PBE+D3(BJ) calculations with GPAW locate the strain along [001] under uniaxial stress giving HfPtS4 (P2/m) a band gap of 0.540 eV (tolerance 0.009 eV). Calculations are available only at -4.5, -3, -1.5 and 0 %.

At 0 %, the result is 0.644 eV.

An end setting was tried first, and its result exceeded the target. Settings on one side are left, so -3 % is run next, yielding 0.543 eV. This satisfies the tolerance, and the search is complete after two runs.